We ask which of 13 crystals of space group P6/mmm has a mean nearest-neighbour distance of 3.0650 Å, within 0.0500 Å, and calculate the mean nearest-neighbour distance one candidate at a time with PBE+D3 in CP2K.

Each candidate comes with a known mean atomic mass, listed below.

```
candidate  mean atomic mass (u)
Hg                       200.59
RbC8                      20.17
BaLi2                     50.40
BaTl2                    182.03
BaSb2                    126.95
CsAu2                    175.62
NaAu2                    138.98
LaZn2                     89.89
BaC2                      53.78
KAu2                     144.35
BaSi2                     64.50
BaAu2                    177.09
LaGa2                     92.79
```

The choice follows a trend in earlier results for crystals of space group P6/mmm: a higher mean atomic mass usually comes with a larger mean nearest-neighbour distance.

Our first calculation, on KAu2, returns 2.9493 Å. The result falls short of the target. We therefore pick CsAu2, whose mean atomic mass is higher at 175.62 u, and obtain 3.0700 Å. That meets the target of 3.0650 Å: CsAu2 gives 3.0700 Å, after two runs in total.